This brief records a search for the pressure that brings the mean nearest-neighbour distance of HfSnO4 (P4/mmm) to 2.159 Å, to within 0.002 Å, using PBEsol as implemented in GPAW 26.7.0. The admissible settings are limited to 0, 4, 8 and 12 GPa.

A first calculation is made at 4 GPa, with the result 2.182 Å.

At this stage the result is too high. It is known that pressure usually brings the atoms closer together. The search therefore moves to 12 GPa, where the value is 2.160 Å.

With this result inside the tolerance, the search stops.